Tuning the density of Zn5TeS4 (I-4m2) through the biaxial strain in the (001) plane

The density of Zn5TeS4 (I-4m2) is to be brought to 4.979 g/cm³, within 0.010 g/cm³, by choosing the biaxial strain in the (001) plane. Calculations use LDA in VASP. Only the settings -4.5, -3, -1.5 and 0 % are available for calculation.

Starting at −3 %, the result is 4.914 g/cm³.

The search has so far given a value that is too low. We used the fact that stretching a crystal usually lowers its density to choose the next setting. That setting is −4.5 %. The result is 4.985 g/cm³.

This is within the tolerance. The search is complete.